The question is at which pressure the band gap of LiMnO2 (Pmmn) reaches 1.195 eV, within 0.010 eV. I answer it with PBE calculations in Quantum ESPRESSO. The set of settings I can compute is fixed to 0, 2, 4 and 6 GPa, and no other setting can be checked.

I start at 6 GPa. The result is 1.035 eV. Because the starting setting was already at the edge of the range and its result was too low, the search can only move in one direction. I take 4 GPa and obtain 1.108 eV.

Drawing a straight line through the last two runs puts the target at roughly 1.6 GPa. I take 2 GPa, the nearest available, and get 1.191 eV. This is close enough to 1.195 eV, so no further run is needed.